## Effect of strain along [010] under uniaxial stress on the mean nearest-neighbour distance of LaTaN2O (Fmmm)

Target: a mean nearest-neighbour distance of 2.1479 Å for LaTaN2O (Fmmm), within 0.0006 Å. Setting varied: strain along [010] under uniaxial stress. Method: PET-MAD-S 1.6 in UPET. Only the settings -2, -1, 0, +1 and +2 % can be used here, so any value in between has to be judged from these runs.

At −2 %, the result is 2.1369 Å. The current value is too low, and stretching a crystal usually moves its atoms apart. This points to 0 % as the next setting. The run gives 2.1440 Å. A straight line through the last two runs reaches the target at about +1.1 %. The nearest available setting is +1 %, which gives 2.1459 Å. A linear estimate from the last two runs puts the target near +2.1 %. We run at +2 %, the closest available setting, and get 2.1480 Å. That meets the target within the tolerance, which ends the search after four runs.